Locating the biaxial strain in the (001) plane at which Fe13Co3 (P4/mmm) reaches the wanted density

We look for the biaxial strain in the (001) plane that gives Fe13Co3 (P4/mmm) a density of 7.901 g/cm³, to within 0.020 g/cm³, using PBE in VASP. We can run the calculations only at -3, -1.5, 0, +1.5 and +3 %.

We begin with +1.5 %, which yields 8.027 g/cm³. The current value is too high. Because stretching a crystal usually lowers its density, the search continues with +3 % and gets 7.895 g/cm³. This is within the tolerance, so the search stops here. An interpolation between the runs puts an exact 7.901 g/cm³ near +2.93 %.